### A target mean nearest-neighbour distance among crystals of four elements

Which of 12 crystals of four elements has a mean nearest-neighbour distance of 2.32 Å, within 0.04 Å? The mean nearest-neighbour distance is calculated with PBE in VASP, one candidate at a time. Candidates with their known mean atomic mass:

```
candidate	structure	mean atomic mass (u)
Ca3Ti2SnO9	Cm	32
Cs2Rb2PBr	R-3m	91
Zr2HfNbO8	Pmm2	48
AlGaSbP	R3m	62
TaCrMo4N6	P3m1	58
LaZn2AlAs	P4/nmm	74
Pb5Te3SeS	I4mm	153
Si3Ge2SnC2	Pm	47
Na4PNCl2	P3m1	26
Mg6ZnGeSe8	C2/m	57
Hf2SiSnO8	I-4m2	53
YGaIn2N4	Cm	56
```

Earlier results for crystals of four elements show that those with a higher mean atomic mass mostly have a larger mean nearest-neighbour distance. This guides the choice of candidate. For Mg6ZnGeSe8, the first candidate, the mean nearest-neighbour distance comes out as 2.74 Å. That is too high, so the next candidate has a lower mean atomic mass: Ca3Ti2SnO9, at 32 u. It gives 1.99 Å. By a straight line through the two latest results, the target lies near a mean atomic mass of 43 u. Si3Ge2SnC2, at 47 u, is nearest and gives 2.08 Å. Too low. Next comes YGaIn2N4, with a higher mean atomic mass of 56 u. Result: 2.09 Å. The search ends here without a match. Going by the results so far and the search rule, the wanted crystal should have a mean atomic mass between 56 u and 57 u. None of the untried candidates falls in that range. The closest result was that of YGaIn2N4, at 2.09 Å.